The aim is to find the share of C replaced by N at which Hf2NbVC4 (Pmmm) has a lattice parameter c of 6.3317 Å, within 0.0030 Å. The lattice parameter c is calculated with r2SCAN in VASP. Runs are possible only at the following settings: 0, 6.25, 12.5 and 25 %.

The first run, at 12.5 %, gives 6.3150 Å. This is below the target. One run does not show which direction raises the value, so a second run is made at 0 %. It gives 6.3531 Å. By a linear estimate through the last two points, the target lies at about 7.0 %. The next run uses 6.25 % and yields 6.3319 Å. This is within the tolerance of the target, and the search stops after three runs.